The density across crystals of two elements and a match to the target

I went looking among 12 crystals of two elements for one with a density of 11.7 g/cm³ (tolerance 0.4 g/cm³), running VASP with rSCAN on one candidate after another.

The table below gives the mean atomic mass of each candidate, known before the search.

```
candidate           mean atomic mass (u)
LaCu5 (P6/mmm)                      76.1
Mo2As3 (C2/m)                       83.3
TiO2 (Pnma)                         26.6
NbW2 (I4/mmm)                      153.5
Cr3Re (P4/mmm)                      85.5
MgSe (zinc blende)                  51.6
VC (rock salt)                      31.5
Si7C (Pmm2)                         26.1
SnO (rock salt)                     67.4
MoP2 (Cmc2_1)                       52.6
SiO2 (Ima2)                         20.0
LiGa3 (Cu3Au type)                  54.0
```

For crystals of two elements, previous results suggest that a higher mean atomic mass tends to mean a higher density, and I picked candidates accordingly. For SnO, my first calculation, I got 7.0 g/cm³. Too low. Next I took Cr3Re, whose mean atomic mass is higher (85.5 u), and got 11.6 g/cm³. So this one fits, and I did not need to look further.